Which strain along a shortest lattice vector under uniaxial stress gives BiSbTe3 (single layer) a band gap of 1.05 eV? We accept results within 0.01 eV. The calculations use VASP with HSEsol. We did not relax the structures again. They had been relaxed with PBEsol before. The choice is limited to 0, +1, +2 and +4 %. A run at a setting in between is not possible.

We start at 0 %. The result is 1.16 eV.

The first run already sat at an end of the range and came out too high. So the search can only move in one direction. We try +1 % next. It gives 1.11 eV.

By a straight line through the last two runs, the target lies near +2.2 %. The nearest setting is +2 %. It yields 1.04 eV.

The result lies within the tolerance of the target value. We stop.